# Pressure as a means of fixing the density of Ba2ZrTaO6 (P4/mmm)

The question is at which pressure the density of Ba2ZrTaO6 (P4/mmm) comes to 7.875 g/cm³ to within 0.020 g/cm³. It is answered by calculations with PBEsol in GPAW. No setting other than 0, 2.5, 5 and 7.5 GPa can be used in the runs.

An initial run at 0 GPa returns 7.578 g/cm³. At this stage the result is too low, and pressure raises the density. Setting 5 GPa is therefore run next. It gives 7.782 g/cm³. Drawing a straight line through the two latest results puts the target near 7.3 GPa, so the next run is at 7.5 GPa. It gives 7.879 g/cm³. The result agrees with the target of 7.875 g/cm³ to within the tolerance, so the search is complete after three runs.

For reference, the complete set of runs is given below in the order of execution.

| pressure (GPa) | density (g/cm³) |
|---|---|
| 0 | 7.578 |
| 5 | 7.782 |
| 7.5 | 7.879 |